### Finding the pressure that gives InSe (R3m) the right mean nearest-neighbour distance

This search looks for the pressure that brings the mean nearest-neighbour distance of InSe (R3m) to 2.65 Å, to within 0.01 Å, using rev-vdW-DF2 in Quantum ESPRESSO. Because runs can only be performed at 0, 2, 4 and 6 GPa, the question comes down to choosing among these settings.

A first calculation at 0 GPa yields 2.67 Å. It is known that pressure usually brings the atoms closer together. Since the value found so far is too high, the search shifts accordingly to 2 GPa, where the result is 2.65 Å. The result sits close enough to the target to count as a hit, and the search finishes after two runs.